## Screening films with (100) faces by ionisation energy

We search 10 films with (100) faces for an ionisation energy of 4.746 eV, with a tolerance of 0.100 eV. Candidates are calculated one by one using PBEsol in VASP. The table below lists the band gap of each candidate from earlier calculations.

| candidate | crystal structure | film | band gap (eV) |
|---|---|---|---|
| SnO2(100) | rutile | 7.1 Å | 1.6 |
| Mg2SeS(100) | Pmmn | 9.4 Å | 1.1 |
| Ga3In2As5(100) | C2 | 13.9 Å | 0.8 |
| ZrSiO4(100) | I4_1/amd | 9.9 Å | 4.2 |
| SnSiO4(100) | Pmn2_1 | 8.9 Å | 0.5 |
| CsAg3S2(100) | C2/m | 21.9 Å | 0.4 |
| MgZnO2(100) | Pmn2_1 | 8.2 Å | 2.1 |
| In5Sb2P3(100) | I-4m2 | 4.3 Å | 1.0 |
| ZrHfSe4(100) | I-4m2 | 10.5 Å | 0.5 |
| ScGa2InO6(100) | – | 13 Å, Sc at the surface | 2.4 |

Within films with (100) faces, earlier results show that the ionisation energy is mostly higher when the band gap is larger. Candidates are chosen with this in mind.

For Mg2SeS(100), the first candidate, the calculation gives 4.899 eV.

This is too high, so the next candidate has a smaller band gap: In5Sb2P3(100), with 1.0 eV. It gives 4.782 eV.

This crystal is the one that was looked for, and the search ends.